This search looks for the strain along [001] under uniaxial stress that gives LaTiAlPbO6 (F-43m) a band gap of 2.40 eV, within 0.01 eV. All runs use PBEsol in VASP 6.6.1. The choice is limited to 0, +1, +2 and +3 %. Runs at other settings are not possible.

At 0 %, the first calculation gives 2.54 eV. An extreme setting was used for the first run. The value it gave was too high. The search can only move one way from there. +2 % came next. It gave 2.44 eV. A straight line through the last two runs reaches the target at about +2.8 %. The nearest available setting is +3 %. It gives 2.40 eV. The target was 2.40 eV. This result is within the tolerance. No further runs are needed.